Our task is to find, among 8 crystals of three elements, a crystal with an effective hole mass of 1.7 mₑ, within 0.1 mₑ. Each candidate is calculated in turn with rSCAN, using VASP. The crystal structures used here had been relaxed beforehand with rev-vdW-DF2. Earlier calculations provide the minimum direct gap for each of the candidates, and we collect these values in the table that follows.

```
candidate       minimum direct gap (eV)
AlBP2 (Pmm2)                        1.0
GeSn7O8 (Cm)                        1.8
Pb2SeS (Amm2)                       1.2
Sn3SeS2 (C2/m)                      0.3
MgSn5O6 (P4mm)                      1.7
AlBAs2 (Pmm2)                       0.9
GeBi2Te4 (R3m)                      0.4
AlBN2 (Pmm2)                        3.3
```

Within crystals of three elements, earlier results show that a larger effective hole mass is mostly found together with a larger minimum direct gap, and we let this guide the choice.

1. We start with GeSn7O8, whose effective hole mass comes out as 1.0 mₑ.
2. As the last result is too low, we pick AlBN2, whose minimum direct gap of 3.3 eV is larger, and find 1.7 mₑ.

With this result inside the tolerance, we have found the crystal we were looking for.